# Screening of films that contain cadmium for a specified surface energy

This memo sets out a search among 11 films that contain cadmium for a surface energy of 0.36 J/m² within 0.01 J/m², calculating one candidate at a time with PET-MAD-S 1.6+D3(BJ) in UPET 0.3.1.

The mean nearest-neighbour distance of each candidate is known from earlier calculations and is listed below.

| candidate | crystal structure | film | mean nearest-neighbour distance (Å) |
|---|---|---|---|
| Cd3TeSeS(11-20) | P3m1 | 8.8 Å | 2.58 |
| Zn4CdSe4S(100) | Imm2 | 4.0 Å | 2.35 |
| CdHg4Te5(11-20) | R3m | 4.6 Å | 2.76 |
| Cd2SeS(11-20) | P3m1 | 8.6 Å | 2.51 |
| Cd2HgTe2Se(010) | Imm2 | 9.2 Å | 2.70 |
| CdHg4TeSe4(010) | Imm2 | 6.7 Å | 2.64 |
| Na4ZnCdS4(001) | I222 | 16.3 Å | 2.54 |
| Cd2HgTe2S(010) | Imm2 | 4.5 Å | 2.63 |
| CdHgTeS(11-20) | P3m1 | 4.5 Å | 2.53 |
| Zn2Cd3Se2S3(11-20) | R3m | 8.1 Å | 2.40 |
| ZnCdSeS(010) | Pmc2_1 | 21.1 Å | 2.41 |

In films that contain cadmium, earlier calculations show the surface energy tending to be lower when the mean nearest-neighbour distance is larger. Candidates are chosen with this in mind. We began with CdHg4Te5(11-20), which gives 0.27 J/m². Next comes CdHg4TeSe4(010), chosen for its smaller mean nearest-neighbour distance of 2.64 Å because the last result was too low, and it yields 0.36 J/m². That is within tolerance. CdHg4TeSe4(010) gives 0.36 J/m² against a target of 0.36 J/m², found in two runs.